Target: a volume per atom of 12.051 Å³ (within 0.050 Å³) for SiO2 (P3_221). The biaxial strain in the (0001) plane is varied and each setting is calculated with PBEsol+D3(BJ) in GPAW. The answer is limited to the computed settings, which are -4.5, -3, -1.5 and 0 %.

A first calculation at -3 % yields 11.720 Å³.
The value so far is too low. Since stretching a crystal usually gives it more volume, the next run uses -1.5 %, which gives 12.028 Å³.
The result meets the target of 12.051 Å³ within the tolerance. The search is complete.